The task is to find which of 12 crystals that contain aluminium has an effective hole mass of 0.121 mₑ, within 0.020 mₑ. The effective hole mass is calculated for one candidate at a time with TASK in GPAW 26.7.0. The geometries used here come from an earlier relaxation with r2SCAN.

Earlier calculations give the minimum direct gap of each candidate, listed in the table below.

```
candidate   structure  minimum direct gap (eV)
Al4GaP4N         Imm2                     1.43
AlIn2As2P        Imm2                     1.77
SrAl2P2      P6_3/mmc                     2.34
Al2GaInSb4      P-4m2                     1.33
Al2SbAs        Pmn2_1                     1.81
AlAuSe2         I-42d                     1.31
NbAlSi2O8       I-4m2                     4.36
AlN          wurtzite                     5.87
AlSbAs2          P3m1                     0.57
AlP          wurtzite                     3.81
SrAl2Bi2     P6_3/mmc                     0.49
SrAl2As2     P6_3/mmc                     2.11
```

Earlier results for crystals that contain aluminium show that those with a larger minimum direct gap mostly have a larger effective hole mass. This guides which candidate to try next.

We start with AlSbAs2, which gives 0.259 mₑ.

Since the value is too high, we pick SrAl2Bi2, whose minimum direct gap is smaller at 0.49 eV. The calculation gives 0.134 mₑ.

This is the crystal the search was looking for.